### Crystals of space group I-4m2: search by density

This page follows a search among 13 crystals of space group I-4m2 for a density of 5.721 g/cm³, within 0.100 g/cm³. Each candidate gets its own PET-MAD-S 1.6+D3(BJ) calculation in UPET 0.3.1.

The following table gives the mean atomic mass, known in advance, for each candidate.

```
candidate    mean atomic mass (u)
ZnCd2Te3                   112.17
ZrSiO4                      30.55
CdHg4S5                    107.51
AlGa3In4Sb8                104.34
MgCd2Te3                   105.32
Al2InBi3                   132.62
Y2TeSe2                     92.67
B3AsN2                      22.56
Mg3Te2Se                    67.85
In5SbAs4                    99.55
MgScSe2I                    70.82
In3As2P                     87.55
Al3GaIn4Sb8                 99.00
```

Among crystals of space group I-4m2, a higher mean atomic mass mostly goes with a higher density, according to earlier results. This guides which candidate we try. For Al2InBi3, the first candidate, we get 6.534 g/cm³. Since the value is too high, we try MgCd2Te3, which has a lower mean atomic mass (105.32 u). It gives 5.144 g/cm³. A straight line through the last two results puts the target at a mean atomic mass of about 116.65 u. Of the crystals left, ZnCd2Te3 comes nearest, with 112.17 u. It gives 5.783 g/cm³. The search ends with ZnCd2Te3, which gives 5.783 g/cm³.